Using PBEsol in Quantum ESPRESSO, we look for the biaxial strain in the (0001) plane that brings the in-plane stress of GaIn2N3 (P-3m1) to 4.0 GPa, within 0.9 GPa. Only the settings -2, -1, +1 and +2 % are available for runs.

The search begins with a run at −2 %, giving −9.4 GPa.

The current value is too low. It is known that more stretching needs more tensile stress, so +1 % is the sensible next step. The run at +1 % gives 4.1 GPa. This meets the target of 4.0 GPa within the tolerance, so no further runs are needed.